# Screening crystals of space group Pmm2 for a given effective hole mass

Which of these 12 crystals of space group Pmm2 comes to an effective hole mass of 0.21 mₑ, within 0.02 mₑ? Each is calculated in turn with r2SCAN using VASP. Known from earlier work, the band gap of each candidate is shown below.

| candidate | band gap (eV) |
|---|---|
| MgCdSeS | 2.161 |
| MnCd3Te4 | 1.455 |
| Ga3In3As5P | 0.443 |
| AlGa3Sb4 | 0.676 |
| MgCdTeSe | 1.676 |
| Al2In2Sb3As | 0.728 |
| AlGa3Sb3P | 0.421 |
| Cd8Te6SeS | 0.955 |
| MnCd3S4 | 1.584 |
| MnCd3Se4 | 1.215 |
| Sc3Al2GaN6 | 1.338 |
| ZrSiGe2O6 | 2.034 |

For crystals of space group Pmm2, previous calculations show a trend: the band gap and the effective hole mass mostly rise together. A larger band gap therefore suggests a larger effective hole mass. The first candidate is AlGa3Sb4, with an effective hole mass of 0.12 mₑ. Since the value falls short of the target, Cd8Te6SeS follows, with a larger band gap of 0.955 eV. It yields 0.22 mₑ. This result lies within the tolerance, which identifies the crystal being searched for.